I sought, among 14 films that contain magnesium, a crystal with a band gap of 1.33 eV within 0.10 eV. The band gap was computed with r2SCAN in the unnamed code, one candidate at a time.

From earlier calculations, the mean nearest-neighbour distance of each candidate is already known. I list these values in the following table.

\begin{tabular}{lrrr}
\hline
candidate & crystal structure & film & mean nearest-neighbour distance (Å) \\
\hline
Mg2CdSeS2(010) & Cmc2\_1 & 7.1 Å & 2.42 \\
Ba2MgAs2(100) & Cmc2\_1 & 4.5 Å & 2.80 \\
MgZnTe2(110) & I-42d & 20.0 Å & 2.67 \\
MgZn2Hg2Te5(100) & I-4m2 & 6.7 Å & 2.69 \\
MgBi2O6(100) & P4\_2/mnm & 9.7 Å & 2.05 \\
Mg4Se3S(11-20) & P-6m2 & 4.5 Å & 2.50 \\
MgCdO2(10-10) & R-3m & 5.4 Å & 1.99 \\
MgNi2Sn(110) & Heusler & 8.6 Å & 2.57 \\
Mg2ZnSe2S(100) & Cmc2\_1 & 6.2 Å & 2.44 \\
Mg2SbN3(110) & Cmc2\_1 & 10.2 Å & 1.98 \\
MgSc2GeO6(010) & P2\_1/c & 10.6 Å & 1.92 \\
LaMg2Zn2(100) & I4/mmm & 4.3 Å & 2.72 \\
MgPd2Pt5(100) & I4/mmm & 9.7 Å & 2.72 \\
Mg2PtSn(0001) & P6\_3/mmc & 8.4 Å & 2.72 \\
\hline
\end{tabular}

For films that contain magnesium, previous results indicate that the band gap is mostly smaller when the mean nearest-neighbour distance is larger. This tells me which candidate to take next.

A first calculation, for MgSc2GeO6(010), gives 3.62 eV.

The result is above the target. Moving to a larger mean nearest-neighbour distance, I took Mg2ZnSe2S(100), at 2.44 Å, which gives 3.14 eV.

This is too high, so I turned to a crystal with a larger mean nearest-neighbour distance: Ba2MgAs2(100), whose mean nearest-neighbour distance is 2.80 Å. It gives 1.32 eV.

This crystal is the one sought, and three runs were enough to find it.